### The density of SiGe (P-3m1) as a function of biaxial strain in the (0001) plane

For SiGe (P-3m1), the density depends on the biaxial strain in the (0001) plane. We look for the setting that gives 3.86 g/cm³, within 0.01 g/cm³, using SCAN in GPAW 26.7.0. The available settings are limited to 0, +1, +2 and +3 %. Other settings cannot be computed.

Our first run is at 0 %. It yields 3.93 g/cm³.

Here the result is too high. Since stretching a crystal usually lowers its density, we can tell where to look rather than guess. The next run uses +1 %, and it yields 3.86 g/cm³. That value is near enough to the target, so we stop after two runs.